Which of 8 crystals that contain tellurium has a volume per atom of 29.36 Å³, within 0.30 Å³? The volume per atom is calculated with rVV10 in the unnamed code, one candidate at a time. The candidates, with their known mean atomic mass:

| candidate | mean atomic mass (u) |
|---|---|
| ZrWTe3S (P3m1) | 115 |
| Zn3SnTeSe3 (Pm) | 85 |
| As2TeH4C (P2_1/c) | 37 |
| SiBiTe3 (R-3) | 124 |
| SnPb3Te2Se2 (Pm) | 144 |
| GeAs2Te2S2 (R3m) | 77 |
| Ga4Te3S3 (C2/m) | 76 |
| Si2Pb2Te3Se3 (Cm) | 109 |

Earlier results for crystals that contain tellurium show that a higher mean atomic mass mostly goes with a larger volume per atom. This guides the choice among the candidates. The search starts with Ga4Te3S3, whose volume per atom comes out as 24.91 Å³. To bring the value up, Si2Pb2Te3Se3 with a higher mean atomic mass (109 u) is calculated next: 29.28 Å³. With the result inside the tolerance of the target, this crystal is the one sought. The search took two runs.